The mean nearest-neighbour distance of TaNbW2S8 (Pmm2) as a function of biaxial strain in the (010) plane

The target is a mean nearest-neighbour distance of 2.4374 Å for TaNbW2S8 (Pmm2), within 0.0010 Å. We calculate with PBE+D3(BJ) in VASP 6.6.1 to locate the biaxial strain in the (010) plane that gives it. Runs are available at 0, +1.5, +3 and +4.5 % and at no other setting.

The first run, at 0 %, gives 2.4195 Å. With the value too low, the study turns to the side that the physics favours, because stretching a crystal usually moves its atoms apart. It runs +3 % and obtains 2.4378 Å. The value is close enough to the target, so the search concludes after two runs.